# Search over pressure for a target change in volume per atom in CdCuF4 (P4/mmm)

We look for the pressure that gives CdCuF4 (P4/mmm) a change in volume per atom of -2.202 %, to within 0.300 %, using LDA in GPAW. The setup allows runs at 3, 6, 9 and 12 GPa and at no other settings.

First run at 12 GPa: -7.046 %. At the extreme setting tried first, the value is too low, so only one direction is open. The next run takes 9 GPa and returns -5.535 %.

We fit a straight line to the last two runs, which hits the target near 2.4 GPa. The run at 3 GPa, closest to that, gives -2.017 %. That is within the tolerance. The search takes three runs in total.